From 12 crystals that contain yttrium, a crystal is to be identified whose volume per atom is 12.03 Å³, within 0.50 Å³. The volume per atom is obtained one candidate at a time from MACE-MPA-0 calculations in MACE 0.3.16.

The candidates are listed below together with their known mean atomic mass.

```
candidate	structure	mean atomic mass (u)
KYZr2O6	P4/mmm	40.6
La4Y2O9	R3	58.5
LiYSeO	P3m1	47.7
YAlO3	R3m	32.8
YGaAs2	P3m1	77.1
LaY3Ta2Nb2O16	C2	50.4
CaYScO4	I4mm	34.0
Y3Sc2InN6	C2/m	46.3
LaY2ScO6	R3	45.8
YCo2Ge2	I4/mmm	70.4
Y4Hf2TiSnO14	C2/m	50.1
LuYHg6	R-3m	183.4
```

Since earlier results for crystals that contain yttrium show that a higher mean atomic mass mostly accompanies a larger volume per atom, this relation serves as a guide in choosing among the candidates.

The first crystal calculated is La4Y2O9, with a result of 15.70 Å³. The value is too high. Taking YAlO3 next, whose mean atomic mass is 32.8 u and thus lower, gives 10.30 Å³. The last two results, joined by a straight line, point to a mean atomic mass of about 41.0 u. The nearest candidate left is KYZr2O6 (40.6 u), which gives 14.25 Å³. The result lies above the target. The next choice is therefore CaYScO4, whose mean atomic mass of 34.0 u is lower. Its result is 13.65 Å³. The search therefore ends without a match. On the evidence of the results so far and the rule that guided the search, the wanted crystal should have a mean atomic mass between 32.8 u and 34.0 u, yet none of the untried candidates falls within that interval. The closest value obtained was that of CaYScO4, at 13.65 Å³.